Using LAK in VASP, the effective hole mass is calculated for one candidate after another, in order to find which of 13 crystals that contain scandium reaches 0.650 mₑ within 0.060 mₑ. Prior to the calculations, each crystal structure had been relaxed with PBE. For each candidate, the minimum direct gap has already been calculated. The values are as follows.

```json
[
  {"candidate": "ScAlO3 (R3c)", "minimum direct gap (eV)": 5.5},
  {"candidate": "Y2Sc2InN5 (R3m)", "minimum direct gap (eV)": 1.8},
  {"candidate": "LaScAl2O6 (P3m1)", "minimum direct gap (eV)": 3.8},
  {"candidate": "ScBBi2O6 (R3)", "minimum direct gap (eV)": 4.0},
  {"candidate": "Y3Sc4InN8 (Pm)", "minimum direct gap (eV)": 1.1},
  {"candidate": "Sc4InN5 (R3m)", "minimum direct gap (eV)": 2.4},
  {"candidate": "ScNbO4 (Cmmm)", "minimum direct gap (eV)": 2.7},
  {"candidate": "YSc2InN4 (I-4m2)", "minimum direct gap (eV)": 1.4},
  {"candidate": "LuScTa2O8 (I-4)", "minimum direct gap (eV)": 4.8},
  {"candidate": "KScTi2O6 (Amm2)", "minimum direct gap (eV)": 3.8},
  {"candidate": "Y2Sc4GaN7 (R3m)", "minimum direct gap (eV)": 1.5},
  {"candidate": "LaYSc2O6 (R32)", "minimum direct gap (eV)": 4.7},
  {"candidate": "La2ScAl3O9 (Cmmm)", "minimum direct gap (eV)": 2.9}
]
```

Among crystals that contain scandium, a larger minimum direct gap has in earlier results mostly gone with a larger effective hole mass, and the search is guided accordingly.

The first candidate is LaScAl2O6, whose effective hole mass comes out as 1.380 mₑ. To lower the result, the search moves to a smaller minimum direct gap: Y2Sc2InN5, with 1.8 eV, gives 0.461 mₑ. A straight line through the last two results puts the target at a minimum direct gap of about 2.2 eV. Of the crystals left, Sc4InN5 comes nearest, with 2.4 eV. It gives 0.703 mₑ. This crystal is therefore the one sought, and the search ends.